At which pressure does the density of ZrTiO4 (P-4m2) come to 5.550 g/cm³, within 0.010 g/cm³? Calculations with PBEsol in Quantum ESPRESSO answer this. No values are stored for settings other than 0, 2.5, 5 and 10 GPa.

First, at 2.5 GPa: 5.480 g/cm³. It is known that pressure raises the density. With the current value too low, the next setting is 10 GPa, and it gives 5.678 g/cm³. Following a straight line through the last two points, the target should be reached near 5.2 GPa. At 5 GPa, the closest available setting, the result is 5.550 g/cm³. Since this lies within the tolerance of the target, no further runs are needed.